The question addressed here is at which number of layers the ionisation energy of WMoS4 (C2/m) reaches 5.361 eV, within 0.030 eV. It is answered by PBE calculations in CP2K 2026.2. All values refer to crystal structures that had been relaxed with PBE+D3(BJ) in an earlier step. Runs can be performed at 1, 2, 3 and 4 layers and at no other settings.

Starting at 3 layers, the calculation returns 5.238 eV. The first result lies below the target, but the direction in which to proceed cannot be inferred from one run. At 1 layer, the value is 5.821 eV. The target lies between the results at 1 layer and 3 layers, so the next run is at 2 layers, between the two. It gives 5.361 eV. This value meets the target of 5.361 eV within the tolerance, and no further run is needed.